### Searching films that contain cadmium for a wanted electron affinity

We're looking through 12 films that contain cadmium for an electron affinity of 4.04 eV, with a tolerance of 0.02 eV. The electron affinity of each candidate is calculated with PBE in PySCF as we go. Just so it's clear where the structures come from, they had been relaxed with PBEsol beforehand, not with the method used for these values. Earlier calculations have the band gap for all the candidates, listed below.

| candidate | crystal structure | film | band gap (eV) |
|---|---|---|---|
| CdSe(110) | zinc blende | 12.9 Å | 1.254 |
| Cd2PCl(11-20) | P3m1 | 6.5 Å | 1.271 |
| Cd2SeS(11-20) | – | 8 Å, Se at the surface | 1.940 |
| CdHgTeS(11-20) | – | 8 Å, Te at the surface | 1.589 |
| CdHg2Te2Se(010) | – | 14 Å, Se at the surface | 0.533 |
| Cd3Te2S(10-10) | – | 12 Å, S at the surface | 1.147 |
| CdHg2Te3(010) | – | 14 Å, Te at the surface | 0.813 |
| CdHgSeS(11-20) | – | 8 Å, Se at the surface | 1.452 |
| CdHgS2(11-20) | R3m | 4.1 Å | 1.691 |
| HgCdSe2(11-20) | P3m1 | 6.5 Å | 1.539 |
| CdS(11-20) | wurtzite | 12.4 Å | 1.734 |
| Cd3Te2Se(10-10) | – | 12 Å, Se at the surface | 1.287 |

Going by earlier results for films that contain cadmium, those whose band gap is larger mostly have an electron affinity that is smaller. That steers the next pick.

We start with Cd3Te2S(10-10), whose electron affinity comes out as 4.31 eV.

The value is too high. A crystal with a larger band gap is taken next, CdHgS2(11-20) (1.691 eV), and gives 4.05 eV.

That matches 4.04 eV, so the search ends here after two runs.